One at a time, 14 crystals of space group Cmmm that contain oxygen are calculated with r2SCAN in the unnamed code until one reaches a mean nearest-neighbour distance of 1.69 Å, within 0.01 Å. The candidates and their known mean atomic masses:

```
candidate	mean atomic mass (u)
ZrRu2Pb3O9	70.6
ZrNb3O8	41.5
Si2SnCO8	26.2
Ba2SrTi3O9	43.3
TiNb3O8	37.9
La4TeSO4	77.9
TiNbO4	34.1
ZrGe3O8	36.4
NbWO4	56.8
HfNb3O8	48.8
TiVO4	27.1
TaSbO5	54.7
HfSnO4	60.2
BaSrZr2O6	50.3
```

Earlier results for crystals of space group Cmmm that contain oxygen show that a higher mean atomic mass mostly goes with a larger mean nearest-neighbour distance. This guides the choice.

Candidate one is ZrRu2Pb3O9, at 2.13 Å.

Since the result lies above the target, TiNb3O8 comes next, with a lower mean atomic mass of 37.9 u. Its value is 1.99 Å.

This is too high, so the next candidate has a lower mean atomic mass: Si2SnCO8, at 26.2 u. It gives 1.69 Å.

This is the crystal the search was looking for.